This memo records a search for the biaxial strain in the (001) plane at which ZrTiO4 (I-4m2) reaches a minimum direct gap of 2.55 eV, give or take 0.01 eV. All runs use PBE in VASP. My runs are limited to -1, 0, +1 and +2 %.

A first calculation at 0 % yields 2.48 eV.

Too low. A single run gives no direction, so I added a run at +1 % and got 2.42 eV.

The straight line through the last two results meets the target at about −1.2 %. At −1 %, the closest setting, the result is 2.55 eV.

This is close enough to the target of 2.55 eV, and the search ends after three runs.